**A target surface energy among films that contain silver**

This part of the data set looks for a crystal among 12 films that contain silver whose surface energy is 1.000 J/m², to within 0.030 J/m². Candidates are calculated one after the other with MACE-MPA-0+D3(BJ) in MACE. Values of the mean nearest-neighbour distance for all candidates, taken from earlier calculations, appear in the following table.

| candidate | crystal structure | film | mean nearest-neighbour distance (Å) |
|---|---|---|---|
| Ag2O3(010) | Fdd2 | 6.4 Å | 2.02 |
| NaSc2AgO4(010) | C2/m | 4.8 Å | 2.09 |
| LaAgO2(11-20) | P6_3/mmc | 9.6 Å | 2.13 |
| InCdAgSe3(010) | Cm | 6.4 Å | 2.58 |
| NaAgO(110) | I4/mmm | 6.6 Å | 2.16 |
| CdAg2SiTe4(100) | I-42m | 9.4 Å | 2.61 |
| InAgS2(110) | I-42d | 4.1 Å | 2.44 |
| AgCl(001) | rock salt | 13.6 Å | 2.75 |
| AgBiS2(11-20) | R-3m | 6.0 Å | 2.66 |
| RhAgO2(10-10) | P6_3/mmc | 10.6 Å | 2.04 |
| AgP2(001) | P2_1/c | 3.6 Å | 2.25 |
| In2Ag3BiO6(010) | C2/m | 15.3 Å | 2.12 |

Among films that contain silver, earlier results indicate that a larger mean nearest-neighbour distance mostly goes with a lower surface energy, so the search was steered by the mean nearest-neighbour distance of each candidate.

1. The first candidate is RhAgO2(10-10), which gives 1.183 J/m².
2. The result is too high. A crystal with a larger mean nearest-neighbour distance is chosen next, namely NaAgO(110), with 2.16 Å, and the calculation gives 0.547 J/m².
3. A straight line through the last two results puts the target at a mean nearest-neighbour distance of about 2.07 Å. Of the candidates left, NaSc2AgO4(010) comes closest, with 2.09 Å, and gives 1.718 J/m².
4. According to a linear estimate based on the last two results, a mean nearest-neighbour distance of about 2.13 Å should meet the target. Of the remaining candidates, LaAgO2(11-20) lies closest at 2.13 Å, and the calculation returns 0.982 J/m².

That result matches the target of 1.000 J/m², so this crystal is the one that was sought.